Determination of the biaxial strain in the (001) plane giving a set mean nearest-neighbour distance for ZrHfMo2N4 (Pmm2)

Target: a mean nearest-neighbour distance of 2.203 Å within 0.001 Å for ZrHfMo2N4 (Pmm2). Variable: biaxial strain in the (001) plane. Calculations: SevenNet-0, SevenNet. Only the settings -2, -1, 0, +1 and +2 % are available for calculation.

At 0 %, the first run gives 2.212 Å. The value so far is too high. Since stretching a crystal usually moves its atoms apart, the next setting is -1 %, on the side this indicates. It gives 2.205 Å. Not yet at the target, though moving toward it. Run at -2 %: 2.199 Å. Search ended without a match. Adjacent settings -2 % and -1 % bracket 2.203 Å, yet neither is within the tolerance. The nearer result is that of -1 %, 2.205 Å. By linear interpolation, the target would be reached at about -1.3 %.

Summary of runs in the sequence carried out:

<table>
<tr><th>strain (%)</th><th>mean nearest-neighbour distance (Å)</th></tr>
<tr><td>0</td><td>2.212</td></tr>
<tr><td>-1</td><td>2.205</td></tr>
<tr><td>-2</td><td>2.199</td></tr>
</table>